## Tuning the lattice parameter c of Si (P6_3/mmc) by share of Si replaced by Sn

We look for the share of Si replaced by Sn that brings the lattice parameter c of Si (P6_3/mmc) to 6.7305 Å, to within 0.0700 Å, calculating with PBE in CP2K. Calculations were possible only at 0, 25, 50, 75 and 100 %.

At 50 %, the first calculation gives 7.0786 Å.

This is too high, but a single point does not show the direction, so we make a second run at 0 %. The result is 6.3636 Å.

Drawing a straight line through the last two results, we expect the target at about 26 %. The nearest setting we can use is 25 %. It gives 6.7451 Å.

Since the result now agrees with the target within the tolerance, no further runs are needed.